The share of B replaced by Al at which BN (P-6m2) attains a prescribed mean nearest-neighbour distance

This search seeks the share of B replaced by Al for which the mean nearest-neighbour distance of BN (P-6m2) equals 1.491 Å within 0.020 Å. All runs are rVV10 calculations in the unnamed plane-wave code. Only the settings 0, 16.7, 66.7, 83.3 and 100 % are available for calculation.

Starting at 0 %, the result is 1.453 Å.

A value that is too low at the end of the range leaves only one direction open. This was the case for the first run. The next run used 16.7 %. The calculation gave 1.493 Å.

This result matches the target of 1.491 Å within the tolerance. The search ends here, after two runs.